This section looks at the transverse strain of MgB2 (P6/mmm). We look for the strain along [0001] under uniaxial stress where it equals −0.14 %, within 0.03 %. All runs use CHGNet 0.3.0 in the chgnet package. The runs are limited to -1.6, -0.8, +0.8 and +1.6 %.

The first result, at +1.6 %, is −0.31 %.

The result was too low, so the setting had to change. From physics, a crystal that is stretched in one direction usually shrinks across it. This points to +0.8 %, which gave −0.15 %. This is within the tolerance of the target, so the search ends.